Aim of this experiment: find, among 12 crystals that contain yttrium, one with an elastic constant C33 of 133.1 GPa (tolerance 10.0 GPa). Method: SevenNet-0 in SevenNet, one candidate after the other. The following table gives, for each candidate, the mean nearest-neighbour distance as found in earlier calculations.

```
candidate         mean nearest-neighbour distance (Å)
LaYO3 (P3m1)                                   2.3437
YV2InO8 (I-4)                                  1.8534
YAl4N5 (R-3m)                                  2.1054
La2YScO6 (P-3m1)                               2.3024
YAgF4 (R-3m)                                   2.3073
Y2CoSn8 (P4/mmm)                               2.9915
YBiO3 (P-3m1)                                  2.3459
YAlInN3 (P3m1)                                 2.2603
YSc2Al2N5 (R3m)                                2.1929
La5YO9 (R3)                                    2.3829
YTaO4 (I4_1md)                                 2.0200
YAlO3 (R-3)                                    1.9885
```

Previous results for crystals that contain yttrium suggest a rule we can use here: a larger mean nearest-neighbour distance mostly comes with a lower elastic constant C33. We pick candidates accordingly.

We start with YAlO3 and obtain an elastic constant C33 of 268.1 GPa. The value exceeds the target. A candidate with a larger mean nearest-neighbour distance is YSc2Al2N5 (2.1929 Å), and its result is 446.8 GPa. Against expectation, the value for YSc2Al2N5 moved away from the target. We keep in mind that the mean nearest-neighbour distance is only a rough guide and carry on. We are above the target and go to a larger mean nearest-neighbour distance: the calculation for Y2CoSn8, with a mean nearest-neighbour distance of 2.9915 Å, yields 74.7 GPa. We are below the target and go to a smaller mean nearest-neighbour distance: the calculation for La5YO9, with a mean nearest-neighbour distance of 2.3829 Å, yields 127.2 GPa. That meets the target of 133.1 GPa, so the search stops with this crystal.